For Mg2SiSnN4 (I-4), the strain along [001] under uniaxial stress that gives a transverse strain of -0.441 %, within 0.080 %, is sought here with PBEsol in VASP 6.6.1. Calculations can be carried out only at the following settings: -2, -1, +1 and +2 %.

Starting at +2 %, the result is -0.781 %. So far the result is too low, and a crystal that is stretched in one direction usually shrinks across it. This points to -1 % as the next setting, which yields 0.400 %. A straight line through the last two runs reaches the target at about +1.1 %. The nearest available setting is +1 %, which gives -0.394 %. The search is complete, since this value is within the tolerance.